The lattice parameter b of Sb4Te3Se3 (P2/m) depends on the share of Te replaced by S. The setting at which it reaches 4.090 Å, within 0.010 Å, is located here by calculations with PBE+D3(BJ) in VASP 6.6.1. It should be understood that results can be obtained solely at 0, 33.3, 66.7 and 100 %.

Starting at 66.7 %, one obtains 4.018 Å. The value falls short of the target. One run alone does not indicate the direction of change, so a further run follows at 100 %, giving 3.951 Å. A straight line through the last two runs reaches the target at about 31 %. The nearest available setting is 33.3 %, which gives 4.083 Å. This value lies within the tolerance, so no further runs are needed.

For reference, every run is collected below in the order of execution.

| share replaced (%) | b (Å) |
|---|---|
| 66.7 | 4.018 |
| 100 | 3.951 |
| 33.3 | 4.083 |